For Y2Ni12As7 (P-6), which biaxial strain in the (0001) plane gives a mean nearest-neighbour distance of 2.415 Å, within 0.002 Å? I find out by running PET-OMat-S calculations in UPET 0.3.1. Runs are available at -1, 0, +1 and +2 % and at no other setting.

I start at 0 % and get 2.404 Å. The value so far is too low. Since stretching a crystal usually moves its atoms apart, I know which side to search on, and I try +2 % next. It gives 2.426 Å. According to a linear estimate from the last two runs, about +1.0 % should hit the target. The nearest available choice is +1 %. It yields 2.416 Å. That is close enough to 2.415 Å, and the search ends.